Among 15 crystals that contain germanium, one with an estimated Vickers hardness of 31.97 GPa, within 0.60 GPa, is to be found. Candidates are calculated one at a time with SevenNet-0 in SevenNet. Earlier calculations give the following values of bulk modulus for the candidates.

\begin{tabular}{lrr}
\hline
candidate & structure & bulk modulus (GPa) \\
\hline
Si3Ge3N8 & C2 & 220.20 \\
Si7GeC8 & R3m & 203.28 \\
Si5Ge3 & P-43m & 78.42 \\
Si4GeSn2 & R3m & 59.27 \\
Ge9Sn & R3m & 42.11 \\
Si9Ge & I-4 & 89.10 \\
Ge3Sn3N8 & P-6 & 119.20 \\
Ge3Sn3N8 & R-3m & 172.02 \\
Si3Ge2SnN8 & C2 & 204.29 \\
Si2Ge3Sn & Imm2 & 56.24 \\
Si6GeSnC6 & R3m & 154.01 \\
GeC7 & P-43m & 248.40 \\
GeSn2N4 & Pm & 93.97 \\
Ge3C5 & P-43m & 261.96 \\
GeSn5N8 & Pm & 100.48 \\
\hline
\end{tabular}

Earlier results for crystals that contain germanium show that those with a higher bulk modulus mostly have a higher estimated Vickers hardness. This was used to guide the choice.

The first candidate is Si9Ge, with an estimated Vickers hardness of 6.95 GPa.

Too low. Next comes GeC7, whose bulk modulus is higher (248.40 GPa). Result: 31.57 GPa.

This crystal matches the target, so the search is stopped. Total: two runs.